Question: at which pressure does the band gap of Zr3HfS8 (P-4m2) reach 0.563 eV, within 0.010 eV? Answered by calculations with GFN1-xTB in tblite. Runs can be made only at 0, 1.5, 3 and 6 GPa.

Starting at 0 GPa: 0.685 eV. Since the first run already sat at an end of the range and came out too high, every remaining candidate lies on one side of it. Next: 1.5 GPa. Result: 0.621 eV. By a straight line through the last two points, the target lies at about 2.9 GPa. Next run at 3 GPa, the nearest possible setting, gives 0.561 eV. This is within the tolerance, and the search ends.